# Screening crystals that contain gallium for a target band gap

We are looking for a crystal with a band gap of 1.07 eV, give or take 0.06 eV, among 10 crystals that contain gallium. Each candidate is calculated in turn with PBEsol, using Quantum ESPRESSO.

Each candidate's mean atomic mass is already on hand and is given in the table below.

| candidate | mean atomic mass (u) |
|---|---|
| AlGa2InAsP3 (Ima2) | 56.14 |
| TaGaRu2 (Heusler) | 113.20 |
| Al3Ga3InP7 (Cm) | 44.41 |
| AlGa4P5 (I-4m2) | 46.07 |
| Sc3Al2GaN6 (P3m1) | 28.55 |
| Sc2Al2GaInN6 (P4mm) | 34.37 |
| Zn2GaCuSe4 (R3m) | 72.49 |
| Mn4AlGaB4 (Cmmm) | 35.97 |
| Hf2GaAgO6 (P4/mmm) | 63.06 |
| GaInSn2O6 (R3) | 51.80 |

The choice is steered by earlier results for crystals that contain gallium, in which mean atomic mass and band gap mostly move in opposite directions, a higher mean atomic mass going with a smaller band gap. The first candidate is AlGa4P5, and its band gap comes out as 1.45 eV. Since that is too high, AlGa2InAsP3 is run next for its higher mean atomic mass (56.14 u). It gives 1.06 eV. That is the one. Two runs in all.